A wanted film height for GaInSe2 (single layer) by adjusting the biaxial strain in its plane

Sought: the biaxial strain in its plane that brings the film height of GaInSe2 (single layer) to 5.00 Å, within 0.01 Å. Each run uses PBEsol in VASP 6.6.1. The available settings are 0, +1.2, +2.4 and +4.8 %. No other setting can be run.

First, 0 %: the run gives 5.09 Å.

The search began at the limit of the available settings, and the result there was too high. With only one direction left open, the next run took +2.4 % and returned 5.00 Å. Since the result is within the tolerance, the search ends.